Of 11 crystals of three elements, which reaches a density of 5.490 g/cm³ (tolerance 0.200 g/cm³)? Each candidate is calculated in turn with PBEsol in VASP. Known in advance for all candidates: the mean atomic mass.

```
candidate         structure  mean atomic mass (u)
PtRuW6               P4/mmm                174.90
MgZnCu6              P4/mmm                 58.87
Ti4VN5                 R-3m                 31.24
GaIn2N3                Cmcm                 56.90
YGaRh3     cubic perovskite                 93.47
Si4SnC5                P3m1                 29.11
ScIrSi3                I4mm                 64.29
V3B3N8                  P-6                 21.24
K2AlIn                F-43m                 55.00
Zn4Te3S                Pmm2                 84.55
Mg6GaCu                Amm2                 34.89
```

Among crystals of three elements, those with a higher mean atomic mass have mostly had a higher density in earlier results. The choice follows this trend.

1. The first candidate, MgZnCu6, gives 7.933 g/cm³.
2. The result is too high. The next candidate is Ti4VN5, with a lower mean atomic mass of 31.24 u. It gives 5.684 g/cm³.

That matches the target within tolerance. The search ends with this crystal.